Worked exercise: setting the band gap of MnCdTeSe (Cm) through the strain along [100] under uniaxial stress

Task: find the strain along [100] under uniaxial stress that gave MnCdTeSe (Cm) a band gap of 0.990 eV, to within 0.005 eV. The calculations were done with r2SCAN in the unnamed plane-wave code. The structures used here had first been relaxed with a different method, PBEsol. Runs could be carried out only at -1.5, -0.75, 0, +0.75 and +1.5 %, so the search was restricted to these settings.

The search started with a run at 0 %, which gave 1.014 eV. Too high, but one run alone did not reveal which way to move. A run at -1.5 % followed and gave 1.060 eV. From the last two runs, a linear estimate put the target at about +0.78 %. The nearest setting we could use was +0.75 %. It gave 0.988 eV. The result was close enough to 0.990 eV, within the tolerance, and the search stopped here.